At which share of In replaced by Al does the band gap of InN (wurtzite) come to 1.443 eV, within 0.200 eV? We run PBE+D3(BJ) calculations in VASP 6.6.1 to find out. Before these calculations, r2SCAN relaxes all crystal structures. We restrict the search to 0, 25, 50, 87.5 and 100 %, since the setup allows runs at these settings only.

At 100 %, the first calculation yields 4.258 eV.

At the outermost setting the first run gives a value that is too high. The remaining candidates all lie on one side, and the next run, with 50 %, gives 1.374 eV.

This lies within the tolerance, and the search closes after two runs.

An interpolation between the runs puts the exact value of 1.443 eV at about 51.2 %.